At which pressure does the density of ZrW2Mo (P2/m) come to 13.62 g/cm³, within 0.05 g/cm³? This is determined below with MACE-MPA-0 in MACE 0.3.16. The settings considered here are restricted to 0, 5, 10 and 20 GPa.

A first calculation at 0 GPa gives 13.34 g/cm³. It is known that pressure raises the density. With the current value too low, the calculation was therefore repeated at 5 GPa, which yielded 13.61 g/cm³. With this value, the target of 13.62 g/cm³ is met within the tolerance, so the search was ended after two runs.